Tuning the effective electron mass of WTeSe (single layer) through the biaxial strain in its plane

I looked for the biaxial strain in its plane at which WTeSe (single layer) has an effective electron mass of 0.340 mₑ, within 0.006 mₑ. The runs used r2SCAN+D3(BJ) in the unnamed code. The calculations can only be done at -2, 0, +1 and +2 %, so those are the values to pick from.

The starting point was +2 %, which gave 0.320 mₑ. The value from the first run was too low, and that run already used an extreme setting. So the search can only go one way. 0 % comes next and gives 0.359 mₑ. A straight line through the two latest results hits the target near +1.0 %. The nearest setting is +1 %, and there the result was 0.336 mₑ. This lies within the tolerance of the target. The search took three runs.